The question is which of 10 crystals that contain tin has a formation energy of -0.69 eV/atom, within 0.09 eV/atom. The formation energy is calculated for one candidate at a time with PBE in CP2K.

Values of mean atomic mass, already available for each candidate, are as follows.

| candidate | structure | mean atomic mass (u) |
|---|---|---|
| GeSnTe2 | C2/m | 111.63 |
| Y2MgSnS6 | P-6m2 | 51.32 |
| Sr2MnSnO6 | P-3m1 | 44.49 |
| AgPd2Sn | F-43m | 109.86 |
| HfGe2SnO8 | C222 | 47.54 |
| GeSnTe4 | Cmmm | 116.96 |
| BaSnS3 | R3m | 70.44 |
| Si5SnC6 | P31m | 27.60 |
| HfSiSnO6 | P2 | 46.81 |
| Ge5Sn | R32 | 80.31 |

Earlier results for crystals that contain tin show that those with a higher mean atomic mass mostly have a higher formation energy. This guides the choice of candidates. The first crystal taken up is GeSnTe2, and its formation energy is found to be -0.17 eV/atom. The result lies above the target. Moving to a lower mean atomic mass, the next candidate is Ge5Sn (80.31 u), which gives 0.29 eV/atom. With Ge5Sn, the search moved away from the target rather than toward it, in contradiction to the rule of thumb. Evidently more than the mean atomic mass is involved. The search is carried on from here. Since the value exceeds the target, the next candidate should have a lower mean atomic mass. The calculation for HfGe2SnO8, whose mean atomic mass is 47.54 u, gives -1.90 eV/atom. From the last two results, a straight line gives a mean atomic mass of about 65.65 u as the estimate for the target. The candidate closest to it among those remaining is BaSnS3 (70.44 u), for which the calculation gives -0.67 eV/atom. This satisfies the tolerance, so the crystal is the one sought. The search required four runs in total.